### Searching over the biaxial strain in the (100) plane for a chosen density of Hf5Nb3C8 (P4/mmm)

The question is at which biaxial strain in the (100) plane the density of Hf5Nb3C8 (P4/mmm) reaches 11.395 g/cm³, within 0.020 g/cm³. I answered it with calculations using PBEsol in VASP 6.6.1. Runs were only possible at -1.5, -0.75, 0, +0.75 and +1.5 %, so the answer is limited to those points.

First try: -1.5 %, which gives 11.452 g/cm³.

The value so far is too high. Since stretching a crystal usually lowers its density, the next setting to try is -0.75 %, which gave 11.328 g/cm³.

The search ends without a match. Results for -1.5 % and -0.75 % bracket 11.395 g/cm³, yet both miss the tolerance. Of the two, -1.5 % is closer (11.452 g/cm³). A linear estimate puts the target at about -1.16 %.